Selecting one of the crystals that contain carbon by its mean nearest-neighbour distance

Among 17 crystals that contain carbon, I looked for one with a mean nearest-neighbour distance of 2.211 Å (within 0.030 Å), calculating candidates one by one with LAK in VASP.

The mean atomic mass of each candidate is already known and is listed below.

| candidate | structure | mean atomic mass (u) |
|---|---|---|
| Ti7C3N4 | I4mm | 31 |
| Al4GeC2 | R3m | 29 |
| Hf2SiC | R-3m | 99 |
| CuCSN | P6_3mc | 30 |
| HfSiC2 | P-4m2 | 58 |
| SiC7 | P-43m | 14 |
| Si3PbC4 | P3m1 | 42 |
| YNiC2 | Amm2 | 43 |
| HfSiC2 | P3m1 | 58 |
| SiPbC2 | R3m | 65 |
| HfTiC2 | R-3m | 63 |
| Nb4CN3 | Cmmm | 53 |
| Hf2Ta2NbC5 | Imm2 | 87 |
| Zr3CN | R3c | 60 |
| NbWC2 | Pmm2 | 75 |
| Si4SnC5 | R3m | 29 |
| Si2GeC | P3m1 | 35 |

As a guide, earlier results for crystals that contain carbon suggest that a higher mean atomic mass usually goes with a larger mean nearest-neighbour distance, and candidates are chosen on that basis.

The first candidate is Si2GeC, with a calculated mean nearest-neighbour distance of 2.069 Å.

Since the result is below the target, I chose a crystal with a higher mean atomic mass, namely YNiC2 (43 u), which gave 1.842 Å.

Contrary to the expected trend, YNiC2 took the result further from the target. The mean atomic mass alone does not decide the outcome. Since the result is below the target, I chose a crystal with a higher mean atomic mass, namely NbWC2 (75 u), which gave 2.225 Å.

This crystal is therefore the one that was sought.